Search for a chosen band gap among crystals of space group R32

Which of 10 crystals of space group R32 has a band gap of 4.221 eV, within 0.300 eV? The band gap is calculated for one candidate at a time, with r2SCAN in VASP 6.6.1.

The table lists the candidates with their formation energy. The values come from earlier calculations.

```
candidate,formation energy (eV/atom)
BaHfAl2O6,-3.206
ZnIn5,0.091
HgSiO3,-1.566
LaScAl2O6,-3.550
Ta3C2N,-0.658
CsBe2BO3F2,-3.069
GaAg3O3,-0.534
BaHfFe2O6,-2.375
KBe2BO3F2,-3.070
RbBe2BO3F2,-3.071
```

In crystals of space group R32, the formation energy and the band gap mostly move in opposite directions, as earlier results show. Those with a higher formation energy thus tend to have a smaller band gap. This guided the search.

The search begins with BaHfFe2O6, which gives 0.227 eV. This falls short of the target. BaHfAl2O6 is chosen next, since its formation energy of -3.206 eV/atom is lower. The result is 3.758 eV. A linear estimate from the last two results gives a formation energy of about -3.315 eV/atom. The closest remaining crystal is LaScAl2O6, at -3.550 eV/atom. Its result is 4.185 eV. This is the crystal that was looked for. No further crystals were checked.